With PBE in Quantum ESPRESSO, the minimum direct gap of 14 crystals of space group Cm is calculated in turn to find one within 0.1 eV of 1.4 eV. These calculations use structures previously relaxed with PBEsol.

Known values of mean atomic mass for the candidates:

```
candidate  mean atomic mass (u)
HfTiN2O                   54.07
Sc3AlO6                   25.78
Ge2TeS                    76.23
Ga3InAsP3                 61.48
GaInN2                    53.14
AlGaInN3                  42.26
YGaN2                     46.66
Sc2GaInO6                 37.04
GaAlP2                    39.66
Zn2CdHgS4                 71.50
Al3In2P4N                 44.85
Ge2BiSbS5                 70.70
ScIn3N4                   55.68
Ga3AlN4                   36.52
```

In earlier results for crystals of space group Cm, mean atomic mass and minimum direct gap mostly move in opposite directions, a higher mean atomic mass coming with lower values of minimum direct gap. The next candidate is chosen accordingly.

For GaAlP2, the first candidate, the minimum direct gap is 1.9 eV.

This is above the target. A candidate with a higher mean atomic mass should help, and Al3In2P4N has one, at 44.85 u. Its result is 0.8 eV.

The last two results, joined by a straight line, suggest a mean atomic mass of about 42.02 u. Among the rest, AlGaInN3 (42.26 u) is nearest. It gives 1.3 eV.

Being close enough to 1.4 eV, this crystal ends the search.